# Search over strain along [110] under uniaxial stress for a target minimum direct gap of MgO (rock salt)

At which strain along [110] under uniaxial stress does the minimum direct gap of MgO (rock salt) reach 4.314 eV, within 0.007 eV? Calculations with PW91 in SIESTA answer this. Results can be obtained at -1.5, -0.75, 0, +0.75 and +1.5 % only.

A first calculation at 0 % yields 4.292 eV. The result is too low, and one run cannot show the direction. So the next run is at -1.5 %, which gives 4.331 eV. Joined by a straight line, the last two runs reach the target at about -0.85 %. So the next run is at -0.75 %, the nearest setting available. It gives 4.313 eV. This meets the target of 4.314 eV. The search took three runs.